SnO2 (rutile): solving for the share of Sn replaced by Si that yields a given density

This search looks for the share of Sn replaced by Si that brings the density of SnO2 (rutile) to 5.815 g/cm³ within 0.100 g/cm³, using VASP 6.6.1 with r2SCAN. Calculations are possible at 0, 25, 50, 75 and 100 %, and at no other settings.

Running at 25 % first, we obtain 6.435 g/cm³. Too high so far. A second run at 75 % will show which direction to take, and it gives 5.160 g/cm³. Going by a straight line through the two latest results, the target should be at roughly 49 %. So we take 50 %, the nearest available, and obtain 5.847 g/cm³. This is within the tolerance of the target, so the search stops here.

The runs described above are collected below in the order they were made.

| share replaced (%) | density (g/cm³) |
|---|---|
| 25 | 6.435 |
| 75 | 5.160 |
| 50 | 5.847 |